### Finding the pressure that gives Rb12IBr10Cl (C2/m) a chosen mean nearest-neighbour distance

This search looks for the pressure that gives Rb12IBr10Cl (C2/m) a mean nearest-neighbour distance of 3.532 Å. The tolerance is 0.010 Å. Each run uses CHGNet 0.3.0+D3(BJ) in the chgnet package. Only 0, 1.5, 3 and 4.5 GPa can be used. Other settings are not available for runs.

A first calculation at 1.5 GPa gives 3.442 Å. So far the result is too low. Since pressure usually brings the atoms closer together, the search moves to 0 GPa. That run gives 3.530 Å. This is within the tolerance. The search ends.